Using PET-MAD-S 1.6 in UPET, we search for the biaxial strain in the (11-20) plane at which the mean nearest-neighbour distance of LiCoO2 (R-3m) comes to 1.960 Å, allowing a deviation of 0.001 Å. The calculations cover only the settings -1.5, -1, -0.5 and 0 %.

The first run, at -1 %, gives 1.945 Å. The value so far is too low. Since stretching a crystal usually moves its atoms apart, the next run moves to -0.5 %, which gives 1.953 Å. A straight line through the last two runs reaches the target at about -0.06 %. The nearest available setting is 0 %, and it gives 1.960 Å. Here the result reaches the target of 1.960 Å within the tolerance, and the search ends.